Which of the crystals of four elements reaches the wanted effective electron mass?

This page follows a search among 9 crystals of four elements for an effective electron mass of 0.499 mₑ, within 0.010 mₑ. Each candidate gets its own PBEsol calculation in VASP. We take the structures from an earlier relaxation with r2SCAN. We start from the band gap of each candidate, which earlier calculations provide. These values appear in the table below.

```
candidate,structure,band gap (eV)
Hf2Si2SO7,Cm,3.348
SiGe2SnO8,Imm2,1.843
BaSrZr2O6,Pmm2,3.192
Ge2SnTe2Se,P3m1,0.405
CsLiZnF4,P4/mmm,3.861
Ba3GaPO7,P6_3mc,3.293
Zn2Ge2AsP3,C2,0.985
BaSr2Ti3O9,P-3m1,1.753
YSc2In2N5,Imm2,0.938
```

The choice of candidates follows earlier results for crystals of four elements, in which those with a larger band gap mostly show a larger effective electron mass.

For SiGe2SnO8, the first candidate, we get 0.258 mₑ. The value falls short, and BaSrZr2O6 (band gap 3.192 eV, which is larger) comes next, giving 0.502 mₑ. So this crystal is the one we look for, found after two runs.